At what biaxial strain in the (0001) plane does the minimum direct gap of La2Te2S (R-3m) come to 1.84 eV, within 0.03 eV? Calculations with TASK in VASP answer this. The crystal structures were relaxed beforehand with HSE06+D3. The computed data cover only the settings -3, -1.5, 0, +1.5 and +3 %.

A first calculation at 0 % yields 2.20 eV. The result exceeds the target, and a single run fixes no direction, so a trial at -1.5 % is made, giving 2.02 eV. By a straight line through the two latest runs, the target lies at about -3.0 %, so -3 % is next, giving 1.82 eV. The result matches the target of 1.84 eV within the tolerance, so the search ends after three runs.

All runs are summarized below in the order in which they were carried out.

| strain (%) | minimum direct gap (eV) |
|---|---|
| 0 | 2.20 |
| -1.5 | 2.02 |
| -3 | 1.82 |